Which of the crystals of space group R-3 meets a set density

Which of 12 crystals of space group R-3 has a density of 5.285 g/cm³, within 0.100 g/cm³? We calculate the density one candidate at a time with PBE+D3 in CP2K 2026.2. The candidates and their known mean atomic masses are as follows.

| candidate | mean atomic mass (u) |
|---|---|
| AsHS3 | 34 |
| Ba2BiSbO6 | 70 |
| AsTe3H | 92 |
| LiBiO3 | 53 |
| SrSbSe3 | 89 |
| La2AlGaO6 | 47 |
| AsHO3 | 25 |
| TeSO6 | 32 |
| AgBiO3 | 73 |
| ZnCdC2O6 | 30 |
| AsHSe3 | 63 |
| CaMgC2O6 | 18 |

Guiding the search is a trend seen earlier in crystals of space group R-3, whose members with a higher mean atomic mass mostly show a higher density. The first candidate is Ba2BiSbO6, with a density of 7.062 g/cm³. Too high. Moving to a lower mean atomic mass, we try La2AlGaO6 (47 u) and get 6.764 g/cm³. With the result too high, we turn to AsHO3, which has a lower mean atomic mass (25 u). Result: 4.600 g/cm³. A straight line through the last two results puts the target at a mean atomic mass of about 32 u. Of the candidates left, TeSO6 comes nearest with 32 u, and it gives 5.238 g/cm³. With this result, the crystal that was looked for is found after four runs.